At which biaxial strain in the (001) plane does the band gap of ScAlIn2N4 (P2/m) come to 1.983 eV, within 0.020 eV? This is found out here by a series of calculations with GLLB-SC, carried out in GPAW 26.7.0. The structures were not relaxed in these calculations. They had already been relaxed with PBE. Runs are restricted to a fixed set of settings, namely -2, -1, 0, +1 and +2 %.

A value of 1.895 eV is found in the first run, which is made at 0 %. Since the value is too low and the right direction is not yet known, a second run is made at +2 %. This gives 1.644 eV. The next setting is found with a straight line through the last two runs, which meets the target at about −0.7 %. At −1 %, the nearest setting available, a value of 1.994 eV is obtained. The result is close enough to the target, 1.983 eV, and no further runs are needed. In total, three runs were made.